We sought the biaxial strain in its plane at which the band gap of InS (single layer) reaches 1.4 eV, within 0.1 eV, using PBEsol calculations in VASP. The calculations are limited to 0, +1.5, +3 and +6 %.

The first run, at +6 %, gave 0.9 eV.

Starting at the limit of the range, the first run gave too low a value. The remaining settings all lie on one side of it. Of these, +3 % comes next. Its run gives 1.4 eV. This meets the tolerance. In total, the search required two runs.